The question here is which biaxial strain in the (001) plane brings the density of Ca2In2O5 (Ima2) to 4.86 g/cm³ within 0.01 g/cm³, and we address it with PBE in the unnamed plane-wave code. Runs were possible at -1, -0.5, 0, +0.5 and +1 % and at no other settings, which limits the question to these points.

We begin at 0 %, which yields 4.92 g/cm³.

The value so far was too high. Because stretching a crystal usually lowers its density, the next run used +0.5 %, which gave 4.89 g/cm³.

Following a linear estimate of about +1.00 % from the last two runs, we take the closest available setting, +1 %, which gives 4.86 g/cm³.

The value is therefore acceptable, and the search concludes after three runs in total.

All of these runs are collected in the following table in the order in which they were carried out.

```
strain (%),density (g/cm³)
0,4.92
0.5,4.89
1,4.86
```